Our task is to find a crystal. It should have a minimum direct gap of 5.011 eV, within 0.100 eV. The candidates are 11 crystals that contain cadmium, and we calculate them one by one with HSE06@PBE in GPAW. Keep in mind how the structures were prepared. They were relaxed earlier with PBE. Here are the candidates with their mean atomic mass. These values are known in advance.

| candidate | structure | mean atomic mass (u) |
|---|---|---|
| Zn3CdF8 | Pm-3m | 38.4 |
| ZnCdHgS3 | Cm | 79.1 |
| ZnBe10CdO12 | P1 | 19.2 |
| Cd2SiO4 | I4/mmm | 45.3 |
| Zn2CdSeS2 | Imm2 | 64.4 |
| ZnCd2S3 | P3m1 | 64.4 |
| MgCdTe2 | Cm | 98.0 |
| Cd2SeS | R3m | 84.0 |
| BeCdSi2P4 | I-4 | 37.7 |
| CdSe | zinc blende | 95.7 |
| Li2ZnCdP2 | P-4m2 | 42.3 |

Earlier results for crystals that contain cadmium show a trend. Those with a higher mean atomic mass mostly have a smaller minimum direct gap. We use this to guide our choice. We start with MgCdTe2. The calculation gives 2.069 eV. The result is below what we want. We turn to Cd2SiO4, which has a lower mean atomic mass of 45.3 u. Its calculation gives 3.242 eV. The target is higher than this. We move to a crystal with a lower mean atomic mass. That is ZnBe10CdO12, at 19.2 u. The result is 5.014 eV. This crystal is the one we wanted. The search ends after three runs.